We want the biaxial strain in the (100) plane that brings the Fermi velocity of Cu3Pt (C2/m) to 6.18 ×10⁵ m/s, allowing 0.01 ×10⁵ m/s either way. Calculations with PBEsol in CP2K settle this. Calculations are only available at the following settings: -2.25, -1.5, -0.75 and 0 %.

The first run, at 0 %, gives 6.38 ×10⁵ m/s.
A first run at the outermost setting gave a value that was too high. The only way to go from there is toward the other end, so we tried -1.5 % next and got 6.24 ×10⁵ m/s.
Drawing a straight line through the last two results puts the target at about -2.14 %. We run at -2.25 %, the closest setting available, and get 6.18 ×10⁵ m/s.
That is within the tolerance, so the search stops here.